The question here is which of 10 crystals that contain zirconium has a density of 4.72 g/cm³, within 0.06 g/cm³. We calculate the density one candidate at a time, with rigid-ion Morse in LAMMPS 22 Jul 2025.

Each candidate's mean atomic mass is available from the outset and is listed below.

| candidate | structure | mean atomic mass (u) |
|---|---|---|
| Zr2GeO6 | I4/mmm | 39 |
| Zr2SiGeO8 | P3m1 | 34 |
| ZrZn2GeO6 | R3 | 39 |
| ZrGeO4 | P4/mmm | 38 |
| BaZrFe2O6 | P4/mmm | 44 |
| SrSc2ZrO6 | P4/mmm | 36 |
| BaSrZrGeO6 | F-43m | 48 |
| ZrTi2GeO8 | Cmmm | 32 |
| ZrSnO4 | P-42_1m | 46 |
| BaZrAl2O6 | P2_1/m | 38 |

The search draws on a trend seen in earlier results for crystals that contain zirconium: a higher mean atomic mass mostly comes with a higher density.

Our first calculation is for ZrSnO4, with a result of 6.12 g/cm³.

We need to come down, so we try ZrZn2GeO6, whose mean atomic mass of 39 u is lower. The calculation gives 6.20 g/cm³.

The result for ZrZn2GeO6 moved away from the target, against the rule of thumb, so mean atomic mass is clearly not the only thing that matters. We need to come down, so we try Zr2SiGeO8, whose mean atomic mass of 34 u is lower. The calculation gives 2.27 g/cm³.

The result is below the target. Next is BaZrAl2O6, whose mean atomic mass is higher at 38 u, and it comes out at 4.72 g/cm³.

Since the value is within the tolerance, this is the crystal the search was meant to find.